## The density of states at the Fermi level of MnS (NiAs type) as a function of the pressure

This part of the report searches for the pressure that gives MnS (NiAs type) a density of states at the Fermi level of 0.26 states/eV per atom, within 0.02 states/eV per atom, based on calculations with LDA in FLEUR. These calculations start from crystal structures which had been relaxed with PBE beforehand. Only the settings 0, 3, 6 and 9 GPa were available for the runs.

The first run, at 6 GPa, gives 0.33 states/eV per atom. The result is above the target, but with only one run it is not clear in which direction to change the setting, so I ran a second calculation at 0 GPa, giving 0.15 states/eV per atom. A straight line through the last two runs reaches the target at about 3.7 GPa, so the next run was made at the nearest available setting, 3 GPa, which gives 0.21 states/eV per atom. Neither 3 GPa nor 6 GPa meets the tolerance, although the target of 0.26 states/eV per atom lies between their results and the two settings are neighbours. The closest result is 0.21 states/eV per atom, from 3 GPa. Drawing a straight line between both results gives about 4.2 GPa for the target.